At which share of Te replaced by Se does the mean nearest-neighbour distance of TaNbTe8 (P422) reach 2.775 Å, within 0.020 Å? r2SCAN calculations in the unnamed plane-wave code are used to find out. Runs are available only at 0, 37.5, 50, 87.5 and 100 %.

A first calculation at 100 % yields 2.566 Å. With the first run at an end of the range and its result too low, the remaining candidates lie on one side. 50 % is run next and gives 2.721 Å.

A linear estimate from the last two runs puts the target near 33 %. The closest setting available is 37.5 %, and it yields 2.764 Å. The search is complete after three runs, since this value is within the tolerance.